**Finding the biaxial strain in the (010) plane that gives InCuSe2 (Pmn2_1) a chosen volume per atom**

The goal is the biaxial strain in the (010) plane at which InCuSe2 (Pmn2_1) has a volume per atom of 25.077 Å³, to within 0.050 Å³. Each run uses SevenNet-l3i5 in SevenNet. Only -2, -1, 0, +1 and +2 % are open to calculation.

Start at 0 %. This gives 25.596 Å³.
The value so far is too high. Since stretching a crystal usually gives it more volume, the next setting is −2 %. It gives 25.099 Å³.
This is within the tolerance. The search ends.